Using PBEsol in VASP, we calculate the formation energy of 10 crystals of space group Pmc2_1 that contain nitrogen one by one until one reaches -0.2467 eV/atom within 0.0400 eV/atom.

Earlier calculations have already provided the volume per atom of every candidate:

```
candidate,volume per atom (Å³)
Ga2AsN,16.3
AlBSbN,17.1
AlCdNO,12.8
AlGaAsN,16.0
GaInN2,13.3
GaBPN,11.7
AlBN2,8.0
SrTaNO2,13.1
ScBN2,9.5
InAlN2,12.8
```

Earlier results for crystals of space group Pmc2_1 that contain nitrogen show that those with a larger volume per atom mostly have a higher formation energy. This guides the choice.

Run 1, AlCdNO: -1.3493 eV/atom. This is too low, so next is a crystal with a larger volume per atom: AlBSbN, with 17.1 Å³. It gives -0.1907 eV/atom. A straight line through the last two results puts the target at a volume per atom of about 16.9 Å³. Of the remaining candidates, Ga2AsN comes nearest (16.3 Å³) and gives -0.2487 eV/atom. That matches the target of -0.2467 eV/atom, so this crystal is the one sought. The search ends after three runs.